Picking out one of the crystals that contain zirconium by its effective electron mass

Out of 8 crystals that contain zirconium, which one has an effective electron mass of 1.0 mₑ, within 0.1 mₑ? We calculate effective electron mass one candidate at a time with revPBE in GPAW. The geometries come from an earlier relaxation with PBE.

For each candidate, the band gap is already known from earlier calculations, as shown in the table.

\begin{tabular}{lrr}
\hline
candidate & structure & band gap (eV) \\
\hline
Ba4ZrHf2TiO12 & I4mm & 2.7 \\
ZrTiGe2O6 & I4mm & 1.8 \\
ZrHf2SnO8 & I-42m & 3.6 \\
Zr3HfS8 & I-42m & 0.9 \\
Zr3Si3N8 & R3 & 2.5 \\
Zr2Rh2BiSb & R3m & 1.1 \\
Zr3HfS8 & P-4m2 & 0.8 \\
Sr2ZrPbO6 & P4/mmm & 0.7 \\
\hline
\end{tabular}

Looking at earlier results for crystals that contain zirconium, we see that a larger band gap usually comes with a larger effective electron mass. That tells us where to look. We begin with Zr3HfS8 (I-42m) and get an effective electron mass of 0.3 mₑ. Too low. Next is Zr3Si3N8, whose band gap is larger at 2.5 eV, and it gives 1.0 mₑ. This one meets the target of 1.0 mₑ within the tolerance, which makes it the crystal we were after.